Which of 12 crystals that contain tellurium has a transverse speed of sound of 1.483 km/s, within 0.040 km/s? The transverse speed of sound is calculated for one candidate at a time with PBEsol in the unnamed code. The table below lists the volume per atom of the candidates, as obtained in earlier calculations.

```
candidate           volume per atom (Å³)
MgPb3Te2Se2 (R3m)                 28.875
GaInTeS2 (Cc)                     28.128
Ge2SnTe2Se (Cm)                   26.246
Zn3CdTe2Se2 (P3m1)                26.515
Al3CuP2Te2 (P-4m2)                23.438
Mg2ZnCdTe4 (Pm)                   32.137
Mg3Zn2CdTe6 (P31m)                31.577
Cd6TeSe5 (P3m1)                   29.096
InAgTeSe (Pmm2)                   30.042
Ga2CuAgTe2Se2 (C2)                25.481
Al2Ga2GeSb2Te (C2)                27.683
In2GeTe (I-42d)                   32.252
```

Among crystals that contain tellurium, a larger volume per atom has mostly gone together with a lower transverse speed of sound in earlier results, and the choice of candidates is guided by this. The first candidate is Zn3CdTe2Se2, with a transverse speed of sound of 1.901 km/s. With the result above the target, we continue with Cd6TeSe5, whose volume per atom is larger at 29.096 Å³. It gives 1.490 km/s. This value agrees with the target of 1.483 km/s within the tolerance, so this crystal is the one looked for.